For CaZrC4 (P-1), the biaxial strain in the (001) plane is to be found at which the volume per atom equals 12.86 Å³ within 0.03 Å³. Runs are made with PBEsol in VASP 6.6.1. Runs are limited to the following settings: 0, +1.2, +2.4 and +3.6 %.

The initial run is carried out at +3.6 % and gives 13.06 Å³. The current value being too high, the next setting is taken on the side indicated by the fact that stretching a crystal usually gives it more volume. At +2.4 %, 12.94 Å³ is found. The last two runs, joined by a straight line, put the target at roughly +1.6 %. The run is made at +1.2 %, the nearest available setting, and gives 12.81 Å³. The search ends without a suitable setting. The neighbouring settings +1.2 % and +2.4 % give results on either side of the target, 12.86 Å³, and both lie outside the tolerance. The nearest result, 12.81 Å³, belongs to +1.2 %. Linear interpolation places the target at about +1.7 %.

The calculations referred to above are collected in the table that follows, listed in sequence.

```
strain (%)  volume per atom (Å³)
3.6                        13.06
2.4                        12.94
1.2                        12.81
```